## Biaxial strain in the (001) plane as a means of setting the volume per atom of CaSO4 (Cmcm)

At which biaxial strain in the (001) plane does the volume per atom of CaSO4 (Cmcm) come to 12.1 Å³, to within 0.1 Å³? Calculations with r2SCAN in VASP 6.6.1 are used to answer this. Calculations are available only at the following settings: -2.4, -1.6, -0.8 and 0 %.

Starting at 0 %, the value obtained is 12.6 Å³.
So far the result is too high. It is known that stretching a crystal usually gives it more volume. The search therefore moves to −1.6 %, which yields 12.3 Å³.
A linear estimate based on the last two results places the target near −2.67 %. The closest setting that can be used is −2.4 %, and it yields 12.1 Å³.
With this result inside the tolerance, the search is complete after three runs.